### Targeting a specified band gap in CsInCl4 (P4_2/nmc) through control of pressure

Calculations with PBEsol, performed in GPAW, are used to determine the pressure at which the band gap of CsInCl4 (P4_2/nmc) equals 3.56 eV to within 0.02 eV. Within this study, a crystal can be evaluated at 0, 2, 4 and 8 GPa only.

A first calculation is made at 4 GPa and returns 3.45 eV. The result lies below the target. To establish which way to proceed, the calculation is repeated at 8 GPa, with the result 3.35 eV. The last two results, joined by a straight line, point to about -0.4 GPa. Calculation at the nearest available setting, 0 GPa, returns 3.75 eV. Since the target falls between the values obtained at 0 GPa and 4 GPa, an intermediate setting, 2 GPa, is chosen next. This yields 3.55 eV. This agrees with the target of 3.56 eV within the tolerance, and the search ends after four runs. Exactly 3.56 eV would, by interpolation between the runs, correspond to a setting of about 1.90 GPa.